The aim is to find the biaxial strain in the (001) plane giving NiPd5Ge3 (Amm2) a volume per atom of 14.041 Å³, accurate to 0.010 Å³. Each run is a PBEsol calculation in GPAW. Only the settings -2.4, -1.6, -0.8 and 0 % are available for runs.

We start at 0 %, which gives 14.263 Å³. So far the result is too high, and we know that stretching a crystal usually gives it more volume. That points to −0.8 % as the next setting. It gives 14.185 Å³.

From a straight line through the last two runs, the target should lie near −2.28 %. A run at −2.4 %, the nearest setting on offer, gives 14.038 Å³. That is close enough to the target of 14.041 Å³, and the search stops after three runs.